The task is to find, among 11 crystals of space group I4/mmm, one whose mean nearest-neighbour distance equals 2.33 Å within 0.03 Å. Calculations with HSE06 in the unnamed code are done one candidate at a time. The mean atomic mass requires no new calculation. The table shows it for every candidate.

<table>
<tr><th>candidate</th><th>mean atomic mass (u)</th></tr>
<tr><td>Al4Co2CuRu</td><td>48.8</td></tr>
<tr><td>Ca4Bi2O</td><td>84.9</td></tr>
<tr><td>Ag3Pd</td><td>107.5</td></tr>
<tr><td>Pt2Mo</td><td>162.0</td></tr>
<tr><td>Zr3Sn</td><td>98.1</td></tr>
<tr><td>HfCo2Si2</td><td>70.5</td></tr>
<tr><td>Ti3VC4</td><td>30.3</td></tr>
<tr><td>As2SeO2</td><td>52.2</td></tr>
<tr><td>Ca2SiO4</td><td>24.6</td></tr>
<tr><td>InAu3</td><td>176.4</td></tr>
<tr><td>Pt2Rh</td><td>164.4</td></tr>
</table>

Earlier results for crystals of space group I4/mmm show a pattern. Those with a higher mean atomic mass mostly have a larger mean nearest-neighbour distance. This guides the choice of candidates.

We begin with InAu3. The result is 2.95 Å.

Too high. We move to a lower mean atomic mass and select Ca4Bi2O, with 84.9 u. There the value is 2.72 Å.

The result lies above the target. We therefore turn to a crystal with a lower mean atomic mass: Ca2SiO4, at 24.6 u. Its value is 1.94 Å.

The last two results define a straight line. It reaches the target at a mean atomic mass of about 54.8 u. Among those left, As2SeO2 is closest, at 52.2 u, and gives 2.27 Å.

The result lies below the target. We therefore turn to a crystal with a higher mean atomic mass: HfCo2Si2, at 70.5 u. Its value is 2.34 Å.

The search is complete after five runs. This is the crystal sought.